Using VASP with PBEsol, we determine the pressure at which the mean nearest-neighbour distance of BaInP (I4_1md) comes to 2.81 Å, allowing a tolerance of 0.01 Å. Runs are limited to 0, 1.5, 3 and 4.5 GPa, and no intermediate settings are available.

At 0 GPa, the starting point, the result is 2.83 Å.

Physically, pressure usually brings the atoms closer together. As the value so far is too high, the next run was made with 1.5 GPa, which yields 2.81 Å. The deviation from the target is now within the tolerance. In all, two runs were made.